Target: a band gap of 0.934 eV, within 0.070 eV, among 13 crystals of three elements. Calculations are SCAN in GPAW 26.7.0, one candidate per run. Geometries: relaxed earlier with PBEsol, then kept fixed for these calculations. The mean atomic mass is already known for every candidate and is listed below.

```
candidate  structure  mean atomic mass (u)
Hg8Se3S5        P3m1                125.12
CeAg2P2       P4/nmm                 83.56
Ga5InAs6        P3m1                 76.08
CoCuAu2         C2/m                129.10
SrLi4P2         R-3m                 25.33
Cs2PdC2        P-3m1                 79.25
InAlN2         I-42d                 42.45
GaInS3           R3c                 56.14
In2BP3         I-4m2                 55.56
LuNbO4         P-4m2                 55.31
SiGe2Pb         P3m1                 95.14
HfTiGe2         Amm2                 92.90
MoSiGe          I4mm                 65.55
```

I go by a trend among crystals of three elements: a higher mean atomic mass usually comes with a smaller band gap.

Starting with Cs2PdC2, I get a band gap of 1.777 eV. Too high. I moved to Hg8Se3S5, whose mean atomic mass is higher (125.12 u), and got 0.000 eV. Linear estimate: mean atomic mass about 101.01 u. Nearest remaining: SiGe2Pb, 95.14 u. Result: 0.000 eV. Too low. I moved to CeAg2P2, whose mean atomic mass is lower (83.56 u), and got 0.000 eV. I am closing this search without a match. Going by the results so far and the rule I used to pick candidates, the crystal I want should have a mean atomic mass between 79.25 u and 83.56 u, but none of the untried candidates falls in that range. The closest I got, after four runs, was 1.777 eV, for Cs2PdC2.